Sought: the biaxial strain in the (001) plane at which the volume per atom of B4SbAs3 (Cm) reaches 14.4 Å³, within 0.1 Å³. This is answered by calculations with PBEsol in VASP. Only the settings -3, -2, -1 and 0 % can be used for runs.

The first run is made at 0 %. Result: 14.7 Å³.

So far the result is too high. It is known that stretching a crystal usually gives it more volume. The next setting was therefore -1 %, which gave 14.4 Å³. This is within the tolerance of the target, and the search ends.